Let us ask at what biaxial strain in the (001) plane the band gap of LiAg3O2 (Ibam) equals 0.74 eV, allowing a tolerance of 0.01 eV. The answer comes from calculations with PBE+D3(BJ), made in CP2K 2026.2. The crystal structures had been relaxed beforehand with another method, PBEsol. We are restricted to the settings 0, +0.75, +1.5 and +2.25 %, since these are the only ones for which calculations can be run.

Starting at +2.25 %, we find 0.71 eV. A value that is too low at the very edge of the range leaves only one side to search. Of the settings on that side, +1.5 % comes next. It gives 0.74 eV. With this result inside the tolerance, the search is complete. It took two runs.